Biaxial strain in the (100) plane needed for the target mean nearest-neighbour distance of Cu3PTe4 (I-42m)

At which biaxial strain in the (100) plane does the mean nearest-neighbour distance of Cu3PTe4 (I-42m) come to 2.5680 Å, within 0.0010 Å? We answer this with MACE-MPA-0 calculations in MACE. Runs are possible only at -2, -1, 0, +1 and +2 %.

We start at −2 % and obtain 2.5532 Å. It is known that stretching a crystal usually moves its atoms apart. With the value too low, the next setting is −1 %, and it gives 2.5603 Å. A straight line through the last two results meets the target at about +0.1 %, so we run at the nearest available setting, 0 %, and get 2.5677 Å. The target, 2.5680 Å, is met within tolerance. Search complete.